I looked for the biaxial strain in the (10-10) plane at which the density of states near the Fermi level of Zr2Hf2N3 (R3m) hits 0.54 states/eV per atom (tolerance 0.01 states/eV per atom), using PBE in VASP. Runs are only available at -2.25, -1.5, -0.75 and 0 %.

First run at 0 %, result 0.65 states/eV per atom. The value from the first run, at the edge of the available settings, is too high. That leaves one direction only, and −0.75 % gives 0.58 states/eV per atom. The last two runs, joined by a straight line, put the target near −1.18 %. The closest available, −1.5 %, gives 0.54 states/eV per atom. That is within the tolerance, so the search stops here.